For 9 crystals that contain selenium, the maximum zone-centre phonon frequency without LO shift is computed one by one with PBE+D3(BJ) using the unnamed code, until a value of 222.1 cm⁻¹ within 7.0 cm⁻¹ is found.

The table below lists the candidates together with their bulk modulus, as obtained in earlier calculations.

| candidate | structure | bulk modulus (GPa) |
|---|---|---|
| Ga3InTeSe3 | P3m1 | 28 |
| V2Se3S | P-3m1 | 49 |
| InSe | P6_3/mmc | 27 |
| Ga2Tl2TeSe3 | P3m1 | 29 |
| WMoSe2S2 | Pm | 61 |
| TiSnSe4 | P2/m | 38 |
| InSe | P-6m2 | 27 |
| NbMoSe4 | Pmma | 56 |
| HfTiSe4 | P-3m1 | 39 |

In earlier results for crystals that contain selenium, the bulk modulus and the maximum zone-centre phonon frequency without LO shift mostly rise together: a higher bulk modulus is accompanied by a higher maximum zone-centre phonon frequency without LO shift. The choice of candidates follows this trend. The first candidate is Ga3InTeSe3, and its maximum zone-centre phonon frequency without LO shift comes out as 289.3 cm⁻¹. Since the result is too high, a lower bulk modulus is required. The candidate InSe (P6_3/mmc) (27 GPa) gives 223.0 cm⁻¹. This is the crystal that was sought, and the search ends after two runs.